Goal: find, among 12 crystals that contain selenium, one with a maximum zone-centre phonon frequency without LO shift of 289 cm⁻¹ (±7 cm⁻¹). Each candidate is calculated in turn with PBEsol in VASP 6.6.1. Each candidate's volume per atom, from earlier calculations:

```
candidate           volume per atom (Å³)
Mg2Zn3SeS4 (R3m)                    21.2
AlGaAg2Se4 (I-4)                    24.2
In4TeSeS2 (Pm)                      26.0
Zn4TeSe2S (Pmm2)                    22.9
Zn2SeS (P6_3mc)                     20.8
KNbSe3 (R3m)                        26.5
Zn4CdTe2Se3 (R3m)                   25.7
Zn2Cd2TeSe3 (P3m1)                  26.7
TiPbSeO2 (P4mm)                     17.4
MgSe (NiAs type)                    20.3
Zn2CdSe2S (Imm2)                    23.1
Ag2Se (I4/mmm)                      20.8
```

Among crystals that contain selenium, those with a larger volume per atom have mostly had a lower maximum zone-centre phonon frequency without LO shift in earlier results. That guides which candidate to try.

First up: KNbSe3, giving 257 cm⁻¹. As the value fell short of the target, Zn4CdTe2Se3, whose volume per atom is smaller at 25.7 Å³, was calculated next and gave 230 cm⁻¹. Zn4CdTe2Se3 breaks the rule of thumb and moves away from the target. The volume per atom isn't everything. As the value fell short of the target, Zn2CdSe2S, whose volume per atom is smaller at 23.1 Å³, was calculated next and gave 284 cm⁻¹. That is the one, so no further candidates need to be checked.